A target band gap among crystals that contain gallium

This search covers 9 crystals that contain gallium. The target is a band gap of 1.1 eV, within 0.1 eV. PBEsol calculations in VASP 6.6.1 are run for one candidate at a time.

The known mean atomic mass of each candidate is given in the following table.

```
candidate            mean atomic mass (u)
Al3Ga2AsP4 (Cm)                     41.92
AlGaS3 (Cc)                         38.58
Rb2GaTlCl6 (P4/mmm)                 65.77
Zn2GaCuSe4 (R3m)                    72.49
GaB2P3 (P3m1)                       30.71
Mn2GaAu (P4/mmm)                    94.14
GaInAg6 (P4/mmm)                   103.97
Al3Ga3PN5 (P1)                      32.59
Y2ScGaO6 (R3)                       38.85
```

Within crystals that contain gallium, the mean atomic masses and band gaps from earlier results mostly move in opposite directions. A higher mean atomic mass thus points to a smaller band gap. This guides which candidate is tried next.

1. The first candidate is Mn2GaAu. Its band gap comes out as 0.0 eV.
2. The target is higher than this result. A candidate with a lower mean atomic mass is therefore chosen. Zn2GaCuSe4, at 72.49 u, gives 0.0 eV.
3. The value is below the target. The next candidate needs a lower mean atomic mass. Al3Ga2AsP4 has 41.92 u and gives 1.4 eV.
4. The result exceeds the target. So we choose Rb2GaTlCl6, whose mean atomic mass is higher at 65.77 u. Its result is 0.0 eV.

After four runs, the screening stops without a suitable crystal. The wanted mean atomic mass should lie between 41.92 u and 65.77 u, given the results and the rule that guided the search. No candidate left to try falls inside this window. The nearest value came from Al3Ga2AsP4, with 1.4 eV.